## Finding the pressure at which B2AsN (P-4m2) reaches a given volume per atom

The target is a volume per atom of 9.211 Å³ for B2AsN (P-4m2), with a tolerance of 0.020 Å³. The setting to be varied is the pressure. All runs use GFN1-xTB in tblite 0.8.0. Runs are possible at 0, 3, 6 and 9 GPa, and at no other setting.

A first calculation at 0 GPa yields 9.563 Å³.
The current value is too high. We recall that pressure lowers the volume per atom. This points to 3 GPa as the next setting, and the calculation gives 9.437 Å³.
Drawing a straight line through the last two points, we expect the target near 8.4 GPa. The run at 9 GPa, the nearest setting, gives 9.209 Å³.
That value falls within the tolerance, and the search stops here.